We ask at which pressure the mean nearest-neighbour distance of LaYIn2O6 (P3m1) reaches 2.2422 Å, within 0.0020 Å. We answer this with PBEsol calculations in Quantum ESPRESSO 7.5. Calculations are available only at 0, 3, 6 and 9 GPa.

The first run, at 0 GPa, gives 2.2603 Å. The result to date is too high. The next step follows from the fact that pressure usually brings the atoms closer together. Setting 6 GPa gives 2.2377 Å. The results at 0 GPa and 6 GPa bracket the target. The next run uses 3 GPa, between the two. This yields 2.2485 Å. The closest result, 2.2377 Å, comes from 6 GPa. It still lies outside the tolerance. The target of 2.2422 Å lies between the results of the neighbouring settings 3 GPa and 6 GPa. A linear interpolation between them gives about 4.7 GPa. No setting therefore satisfies the target.